### Finding the biaxial strain in the (0001) plane for a target volume per atom in Ru9Mo (P-6m2)

The question is at which biaxial strain in the (0001) plane the volume per atom of Ru9Mo (P-6m2) reaches 13.41 Å³, within 0.01 Å³. Calculations with r2SCAN in the unnamed code answer it. Calculations are available only at -1.5, -1, -0.5 and 0 %.

The first setting tried is 0 %. The calculation gives 13.70 Å³. The current value is too high. From physics, stretching a crystal usually gives it more volume. The search therefore moves to -1 %. This run gives 13.51 Å³. The last two runs define a straight line. That line meets the target at about -1.53 %. The next run is at the nearest available setting, -1.5 %, and gives 13.41 Å³. This value is close enough to 13.41 Å³. The search ends after three runs.

The table below lists all runs described above, in the order in which they were made.

```
strain (%),volume per atom (Å³)
0,13.70
-1,13.51
-1.5,13.41
```